Looking for the right formation energy among crystals of three elements

Goal: find, among 13 crystals of three elements, a crystal with a formation energy of -0.5675 eV/atom, within 0.0400 eV/atom. We run LDA in VASP 6.6.1 on one candidate at a time. From earlier calculations we already know the mean nearest-neighbour distance for every candidate. The table lists them.

```
candidate              mean nearest-neighbour distance (Å)
Ni4Si3Ge (R3)                                       2.3453
NiPdSi2 (Pmn2_1)                                    2.3189
CsBiO2 (P4mm)                                       2.3320
TiAl2Rh (P3m1)                                      2.6027
MgTiB4 (P6/mmm)                                     1.9635
In4Se3S (P3m1)                                      2.5941
ErNiSb (half-Heusler)                               2.6834
BiPS4 (I-4)                                         2.1801
Ta3Nb4W (Pmmm)                                      2.7841
BeCN2 (I-42d)                                       1.5284
HfSi2N4 (Pm)                                        1.7685
Ti2SiC (P-6m2)                                      2.2641
YScO3 (R3c)                                         2.0759
```

So to pick the next candidate, we lean on what earlier results show for crystals of three elements: those with a larger mean nearest-neighbour distance mostly have a higher formation energy.

We start with In4Se3S, and its formation energy comes out at -0.5021 eV/atom. Too high. Next is Ni4Si3Ge, whose mean nearest-neighbour distance is smaller at 2.3453 Å, and it gives -0.4232 eV/atom. So Ni4Si3Ge took us further from the target, even though mean nearest-neighbour distance said otherwise. Mean nearest-neighbour distance is only a rough guide, and the search continues. Since the result is above the target, we pick NiPdSi2 with its smaller mean nearest-neighbour distance of 2.3189 Å. That gives -0.5693 eV/atom. So the search stops here: this crystal is the one, found after three runs.